Finding the strain along [001] under uniaxial stress at which RhIr (Pmmm) has the wanted mean nearest-neighbour distance

For RhIr (Pmmm), the task is to tune the strain along [001] under uniaxial stress until the mean nearest-neighbour distance is 2.690 Å, within 0.002 Å. Each setting is calculated with PBE in Quantum ESPRESSO. The calculations can be done at -1.5, -1, -0.5 and 0 % and at no other settings.

At -0.5 %, the starting point, the result is 2.704 Å. Our current value was too high. Physics helps here: stretching a crystal usually moves its atoms apart. That fixes the side of the next setting, -1.5 %, and the run there gave 2.675 Å.

From a linear estimate through the last two points, the target lies near -0.98 %. We ran the closest available setting, -1 %, and obtained 2.690 Å. That meets the target of 2.690 Å within the tolerance, which ends the search after three runs.